We search 10 films with (110) faces for an ionisation energy of 5.29 eV, within 0.05 eV, running rSCAN in GPAW 26.7.0 on a single candidate at each step. All calculations use structures relaxed beforehand with PBE. From earlier calculations, the band gap of every candidate is already known:

| candidate | crystal structure | film | band gap (eV) |
|---|---|---|---|
| GaCuSe2(110) | I-42d | 10.1 Å | 1.15 |
| Li2Zn3InN3(110) | – | 10 Å, In at the surface | 1.08 |
| GaSb(110) | – | 13 Å, Sb at the surface | 0.63 |
| AlSb(110) | zinc blende | 17.6 Å | 0.93 |
| LiZnN(110) | – | 10 Å, Li at the surface | 0.79 |
| Ga3Sb2As(110) | – | 13 Å, As at the surface | 0.63 |
| SiC(110) | zinc blende | 18.6 Å, H-capped | 1.99 |
| GaAs(110) | zinc blende | 16.3 Å | 1.04 |
| BP(110) | zinc blende | 6.4 Å | 0.88 |
| ZnTe(110) | zinc blende | 13.1 Å | 2.00 |

The choice follows a trend in earlier results for films with (110) faces: where the band gap is larger, the ionisation energy is mostly higher as well.

The first candidate is GaAs(110), with an ionisation energy of 5.23 eV. Too low, so we turn to Li2Zn3InN3(110), whose band gap of 1.08 eV is larger. It gives 4.38 eV. For Li2Zn3InN3(110), the rule of thumb fails: the result moves away from the target. The band gap is therefore only a rough guide, and we keep searching. Since the value is too low, the next choice is ZnTe(110), with a larger band gap of 2.00 eV. The calculation returns 5.52 eV. Too high, so we turn to SiC(110), whose band gap of 1.99 eV is smaller. It gives 5.31 eV. This meets the target of 5.29 eV, and the search stops after four runs.